At which strain along [0001] under uniaxial stress does the volume per atom of SiO2 (P3_221) come to 12.19 Å³, within 0.01 Å³? This was answered with AM05 calculations in SIESTA. Runs were possible only at -2, -1, 0, +1 and +2 %.

A first calculation at -1 % returned 12.25 Å³. The last value came out too high. As stretching a crystal usually gives it more volume, the appropriate side was clear, and -2 % produced 12.19 Å³. As this lay within the tolerance, the search stopped here, having used two runs.